At which biaxial strain in the (001) plane does the minimum direct gap of CaH2CClO3 (C2/m) reach 3.51 eV, within 0.01 eV? Calculations with PBEsol in GPAW 26.7.0 answer this. The choice is limited to -2, -1, 0, +1 and +2 %, since runs are possible only there.

The search starts at 0 %, which gives 3.64 eV. Too high, but a single run gives no direction. A second run at +1 % gives 3.68 eV.

The step moved away from the target. Going to the other side, at -2 %, gives 3.51 eV. This meets the target of 3.51 eV within the tolerance after three runs.